Which of these 12 crystals that contain selenium has a minimum direct gap of 0.921 eV? We accept anything within 0.100 eV and check candidates one by one with LDA calculations in CP2K. One thing to keep in mind is that the structures were relaxed with r2SCAN before these calculations were done.

We don't have to calculate the mean atomic mass. It is already known for all candidates:

```
candidate     structure  mean atomic mass (u)
TlAgSe             Pnma                   130
Cd5Se2S3          I-4m2                    82
K3SeO4F          I4/mcm                    31
Pb5Se2S3           R-3m                   129
MgZn3Te2Se2          Pm                    79
Mg3Se2S           P-3m1                    44
Zr3TiSe8           Pmm2                    79
Cd2SeS       I2_12_12_1                    84
ZnCd2Se2S         I-4m2                    80
Zn5Te2Se3           R3m                    82
ZnCdSe2           P-4m2                    84
CaSe          rock salt                    60
```

To choose the next candidate, we lean on earlier results for crystals that contain selenium, which show that those with a higher mean atomic mass mostly have a smaller minimum direct gap.

We begin with ZnCdSe2. The calculation gives 0.518 eV. With the value below the target, MgZn3Te2Se2 is tried next for its lower mean atomic mass of 79 u. The result is 0.864 eV. That settles it: this is the crystal we were looking for, found after two runs.